# Screening crystals that contain rhenium by formation energy

Task: pick out, from 13 crystals that contain rhenium, one with a formation energy of −0.5738 eV/atom (within 0.0400 eV/atom). The formation energy comes from rev-vdW-DF2 runs in VASP 6.6.1, one crystal per run. The table shows the volume per atom for every candidate, taken from earlier calculations.

| candidate | volume per atom (Å³) |
|---|---|
| PtReS4 (C2/m) | 18.1 |
| ReSeS (R3m) | 18.7 |
| TaV2ReS8 (P2/m) | 17.8 |
| Re4Te5Se3 (Pm) | 23.5 |
| ReMoSe4 (P2_1/m) | 20.8 |
| TiReSe4 (P-3m1) | 21.3 |
| ReMoSn2Te8 (P3m1) | 28.1 |
| Re4Te7S (P3m1) | 24.6 |
| RePbSe2S2 (P3m1) | 22.4 |
| ReWO6 (Amm2) | 12.6 |
| Re2WS6 (P-6m2) | 18.0 |
| Re2TeSeS2 (P3m1) | 19.7 |
| ReWMo2Te8 (Pmm2) | 25.4 |

For crystals that contain rhenium, earlier results link volume per atom and formation energy. Where the volume per atom is larger, the formation energy is mostly higher too. That steers the search. First up is Re2TeSeS2, with a result of −0.1595 eV/atom. The result is above the target. We move to TaV2ReS8, with a smaller volume per atom of 17.8 Å³. Its result is −0.9085 eV/atom. The last two results, joined by a straight line, point to a volume per atom of roughly 18.6 Å³. Next: ReSeS (18.7 Å³), result −0.2458 eV/atom. Too high. The next candidate should have a smaller volume per atom. We take Re2WS6 (18.0 Å³), which gives −0.5665 eV/atom. This crystal meets the target of −0.5738 eV/atom. The search is complete.